The target is a Debye temperature of 594.9 K, with a tolerance of 10.0 K, and the candidates are 11 crystals that contain aluminium. Their Debye temperature is calculated one by one with r2SCAN in VASP. Each candidate's mean atomic mass is known from the outset and is listed below.

```
candidate  structure  mean atomic mass (u)
V2Al          I4/mmm                 42.96
AlIn3P4        P-43m                 61.92
Al3As2N       Cmc2_1                 40.80
Al2SbAs        P-4m2                 62.66
Al4GaIr5      P4/mmm                113.88
ScAlGa2O6         R3                 30.74
AlGaSbAs          Pm                 73.35
Y2AlInN4       P-4m2                 46.96
HfAl3         I4/mmm                 64.86
Al3BiSbAs       P3m1                 81.10
Sc3AlN4       P4/mmm                 27.23
```

Among crystals that contain aluminium, earlier results show that those with a higher mean atomic mass mostly have a lower Debye temperature. This trend guided the choice of candidates.

As a starting point, Al3BiSbAs is calculated, giving a Debye temperature of 284.6 K. With the result too low, V2Al is chosen next for its lower mean atomic mass of 42.96 u. It gives 600.3 K. The result agrees with the target of 594.9 K within the tolerance, and the search among the crystals ends here.